**The pressure that gives CdS (zinc blende) a chosen band gap**

The question here is at which pressure the band gap of CdS (zinc blende) reaches 1.20 eV, within 0.01 eV. It is answered with LDA calculations in SIESTA. Calculations for this entry are available only at 0, 1, 2 and 4 GPa.

The opening run is made at 0 GPa and comes out at 1.15 eV.

The opening run sat at the end of the available range and fell short of the target. Only one direction is left to try, so 1 GPa follows, with a result of 1.19 eV. This meets the target of 1.20 eV within the tolerance, and the search is complete.